Workflow record: volume per atom of Ta3Nb3C2N4 (Pm) controlled by biaxial strain in the (010) plane

Runs with PET-OMat-S in UPET 0.3.1 were made to find the biaxial strain in the (010) plane at which Ta3Nb3C2N4 (Pm) had a volume per atom of 11.58 Å³, within 0.01 Å³. Runs were possible only at the following settings: -1.5, -1, -0.5 and 0 %.

The first run, at 0 %, gave 11.85 Å³. At this point the result was too high. It is known that stretching a crystal usually gives it more volume. The search therefore moved to -0.5 %, which gave 11.76 Å³.

A linear estimate from the last two runs put the target at about -1.50 %, so the next run was made at the nearest available setting, -1.5 %. It gave 11.58 Å³. The tolerance was met at this point, and the search ended.